# Finding the shear strain between [110] and [001] that gives NiSi2 (fluorite) a target maximum zone-centre phonon frequency without LO shift

Using HISS in the unnamed plane-wave code, the shear strain between [110] and [001] was adjusted from run to run to bring the maximum zone-centre phonon frequency without LO shift of NiSi2 (fluorite) to 372.32 cm⁻¹, within 1.00 cm⁻¹. The available settings are limited to 0, +2.25, +4.5 and +6.75 %.

A first calculation at +2.25 % returns 355.91 cm⁻¹. Being too low, the first result leaves the direction open. A second run at +6.75 % returns 372.94 cm⁻¹. That lies close enough to 372.32 cm⁻¹, and the search stops after two runs.